Finding the biaxial strain in the (010) plane that gives Pb2TeSe (Pm) a desired volume per atom

This section seeks the biaxial strain in the (010) plane at which Pb2TeSe (Pm) attains a volume per atom of 34.6 Å³, to within 0.1 Å³, using PBE as implemented in CP2K. Calculations are available only at -3, -1.5, 0, +1.5 and +3 %, so the answer can be given only in terms of these settings.

At −1.5 %, the initial run produces 32.5 Å³. It is established that stretching a crystal usually gives it more volume. As the value found up to this point is too low, the search continued at +1.5 %, where the calculation gave 33.9 Å³. A straight line through the last two runs reaches the target at about +3.0 %. The nearest available setting is +3 %, which gives 34.6 Å³. This lies within the tolerance of the target, and the search therefore ends here.